The search is for a crystal among 14 crystals that contain potassium whose band gap is 2.9 eV within 0.2 eV. Calculations with PBE+D3(BJ) in VASP are done for one candidate at a time. The known values of mean atomic mass for all candidates are given in the following table.

```
candidate       structure  mean atomic mass (u)
KBr             CsCl type                  59.5
KHg3O2               Pmma                 112.1
KInSn        half-Heusler                  90.9
KLiH2O2                C2                  13.3
KYTaBiO6             P4mm                  61.4
K4SrSe2F2          P4/mmm                  48.9
K2Al2Se3S            P3m1                  50.1
KNaF2                R-3m                  25.0
K3BrCl2             P-6m2                  44.7
K2Na2Br2O          I4/mmm                  42.9
KH2N             P4_2/ncm                  13.8
RbKSeBr3Cl3           R3m                  61.1
K2NaCl3            I4/mmm                  34.6
KYTaInO6             P4mm                  52.0
```

Among crystals that contain potassium, band gap mostly falls as mean atomic mass rises according to earlier results. This trend was used to pick the next candidate.

For KHg3O2, taken as the first candidate, 0.0 eV is obtained.

As the result is below the target, KYTaBiO6 was chosen next for its lower mean atomic mass (61.4 u). This gives 1.5 eV.

A straight line through the last two results puts the target at a mean atomic mass of about 14.1 u. Of the remaining candidates, KH2N comes nearest (13.8 u), and it gives 2.6 eV.

To bring the result up, KLiH2O2 was tried, having a lower mean atomic mass of 13.3 u. It gives 3.4 eV.

No crystal meeting the criterion was identified in four runs. The required mean atomic mass is estimated to lie between 13.3 u and 13.8 u, judging from the results obtained and the rule followed in the search. None of the candidates not yet computed has a value in that range. The best result was recorded for KH2N: 2.6 eV.